The aim is to find the biaxial strain in the (010) plane at which YTaO4 (P2/c) has a density of 7.495 g/cm³ to within 0.020 g/cm³, using PBEsol in VASP. Only -1.2, 0, +1.2 and +2.4 % can be used as settings for the runs.

The run at 0 % comes out at 7.630 g/cm³. At this stage the value is too high. Given that stretching a crystal usually lowers its density, the next setting is +1.2 %, at 7.536 g/cm³. Since the last step did not go far enough, we went on to +2.4 %. It gives 7.444 g/cm³. No available setting hits 7.495 g/cm³ closely enough. It sits between the values for the neighbouring settings +1.2 % and +2.4 %, with +1.2 % the closer at 7.536 g/cm³. A linear estimate between the two reaches the target at about +1.7 %.